**On the choice of share of Ta replaced by Nb for a given volume per atom of Ta3N5 (Cmcm)**

This search seeks the share of Ta replaced by Nb for which Ta3N5 (Cmcm) has a volume per atom of 12.923 Å³, with a tolerance of 0.020 Å³. Each run is a MACE-MPA-0 calculation performed in MACE 0.3.16. Calculations are available only at the following settings: 0, 33.3, 66.7, 83.3 and 100 %.

Starting at 83.3 %, one obtains 13.164 Å³. The value is too high. Since one run alone does not indicate the direction, a further calculation is performed at 100 %. It yields 13.223 Å³. A straight line through the last two results reaches the target at about 15 %. The nearest available setting, 0 %, gives 12.921 Å³. This is within the tolerance around the target, and no further runs are needed. The search required three runs in total.